Target: a lattice parameter b of 4.254 Å for Ga2In4Sb3P3 (Cm), within 0.010 Å, reached by adjusting the share of Sb replaced by As. Method: PBEsol, in VASP. Within this protocol, a run can be made at each of 0, 33.3, 66.7 and 100 %, and at no setting outside this list.

At 33.3 %, the starting point, the calculation gives 4.220 Å. A second run at 66.7 % is needed, as the value is too low and one point alone cannot show which way to go. It yields 4.171 Å.

A straight line through the last two runs reaches the target at about 10 %. The nearest available setting is 0 %, which gives 4.278 Å. The search ends without a match. Between 0 % and 33.3 % there is no further setting, and the target of 4.254 Å lies between their results. Neither is close enough. The nearer result belongs to 0 %, namely 4.278 Å. Interpolating linearly, the target would be reached at about 14 %.

For reference, every run from the steps above is collected here in the order it was made.

| share replaced (%) | b (Å) |
|---|---|
| 33.3 | 4.220 |
| 66.7 | 4.171 |
| 0 | 4.278 |